Finding the pressure that gives HfTa3C4 (Pm-3m) a target volume per atom

The question here is at which pressure the volume per atom of HfTa3C4 (Pm-3m) reaches 11.333 Å³, within 0.010 Å³, and we answer it with PBE calculations in GPAW. Because runs can only be done at 0, 2.5, 5 and 7.5 GPa, the question has to be settled at one of these settings.

At 0 GPa, the first calculation yields 11.515 Å³. Our current value is too high. Physics points the way here: pressure lowers the volume per atom. Following that, we moved to 2.5 GPa and obtained 11.423 Å³. Fitting a straight line through the two most recent results gives about 4.9 GPa, and the nearest setting, 5 GPa, yields 11.334 Å³. With that, the result sits within the tolerance of the target, and the search closes after three runs.